### Finding the biaxial strain in the (001) plane at which LiInO2 (P4/nmm) has the wanted minimum direct gap

For LiInO2 (P4/nmm), the task is to tune the biaxial strain in the (001) plane until the minimum direct gap is 2.714 eV, within 0.005 eV. Each setting is calculated with HSE06@PBE in GPAW. The crystal structures were relaxed beforehand with PBE+D3(BJ), a different method from the one used for these values. We can run the calculation at -1.5, -0.75, 0, +0.75 and +1.5 %, but not at settings between these values.

Our first calculation was done at 0 %. It gives 2.666 eV. The value is below the target. With only one point we cannot yet see the direction, so the next run was at +1.5 %, giving 2.716 eV. This result is inside the tolerance, so the search is complete.